We determine the pressure at which Zr2HfCN2 (P3m1) has a lattice parameter c of 7.879 Å. The tolerance is 0.004 Å. Calculations use MACE-MPA-0 as implemented in MACE 0.3.16. Calculations are available only at 0, 2, 4, 6 and 8 GPa.

The first run, at 0 GPa, gives 7.942 Å.

The result to date is too high. The next step follows from the fact that pressure usually shortens the lattice parameters. Setting 2 GPa gives 7.921 Å.

A linear estimate from the last two runs points to about 6.0 GPa. We run the closest available setting, 6 GPa. This yields 7.882 Å.

This is within the tolerance, so no further run is needed.